This search looks for a crystal among 9 crystals that contain tungsten whose formation energy comes to -0.92 eV/atom, to within 0.02 eV/atom. Each is calculated in turn with r2SCAN+rVV10 in VASP 6.6.1. Available beforehand: mean atomic mass for every candidate.

| candidate | structure | mean atomic mass (u) |
|---|---|---|
| NbW3Se8 | Pmm2 | 106.3 |
| WMoTeSeS2 | P3m1 | 91.7 |
| NbW3Te4Se4 | P3m1 | 122.6 |
| W2Se3S | Pmm2 | 106.1 |
| TiWO5 | I4mm | 44.5 |
| W2TeSe2S | Pm | 114.2 |
| V3WTe7Se | Pm | 109.1 |
| W4Te7Se | Pm | 142.3 |
| Nb2WMoSe6S2 | Pm | 83.6 |

Earlier results for crystals that contain tungsten show that a higher mean atomic mass mostly comes with a higher formation energy. This guides the choice of candidate.

Run 1, W2TeSe2S: -0.54 eV/atom. This is too high, so a crystal with a lower mean atomic mass comes next: W2Se3S, whose mean atomic mass is 106.1 u. It gives -0.69 eV/atom. Straight-line estimate for mean atomic mass: 93.7 u. Of the remaining crystals, WMoTeSeS2 (91.7 u) comes closest. Result -0.69 eV/atom. The result is above target, so Nb2WMoSe6S2, with a lower mean atomic mass of 83.6 u, is next. It gives -0.91 eV/atom. The result is close enough to -0.92 eV/atom, so this crystal is the one. Search finished.